## Selecting one of the crystals of space group R-3 by its minimum direct gap

The search covers 14 crystals of space group R-3. Target: a minimum direct gap of 6.2 eV, within 0.2 eV. Each run is one mBJ calculation in VASP for one candidate. These calculations start from structures relaxed with PBEsol. Each candidate has a known mean atomic mass, as follows:

```
candidate  mean atomic mass (u)
AgAsS2                       62
AgSbS2                       73
Ga2O3                        37
NaTaO3                       50
ScGaBi2O6                    63
MgSiO3                       20
AgSbO3                       56
Li8CeO6                      19
ScAlBi2O6                    59
MgSiS3                       30
CdPdF6                       42
TaNbAg2O6                    59
YCu3Se3                      74
Li8ZrO6                      16
```

We use a trend from earlier results. In crystals of space group R-3, the minimum direct gap is mostly smaller when the mean atomic mass is higher. First candidate: MgSiS3. Result: 2.8 eV. This is too low. So the next crystal should have a lower mean atomic mass. We take Li8CeO6, with mean atomic mass 19 u. It gives 2.6 eV. This is further from the target, not closer. So mean atomic mass does not explain everything. The search continues after Li8CeO6. Since the result is too low, we choose a crystal with a lower mean atomic mass. This is Li8ZrO6, at 16 u. Its result is 6.3 eV. So this is the crystal we were looking for.